The biaxial strain in its plane at which ZrHfS4 (single layer) reaches a chosen electron affinity

The electron affinity of ZrHfS4 (single layer) depends on the biaxial strain in its plane, and the task is to find the setting at which it equals 5.543 eV within 0.010 eV. All calculations use LDA in VASP 6.6.1. Only the settings -2, -1, 0, +1 and +2 % are available for the runs.

As a starting point, a run at +1 % yields 5.440 eV.

With the value below the target and only one run available, it is not clear in which direction to proceed, so the setting is tried at -1 % as well. This gives 5.537 eV.

This run, at -1 %, reaches the target with 5.537 eV, and the search concludes after two runs.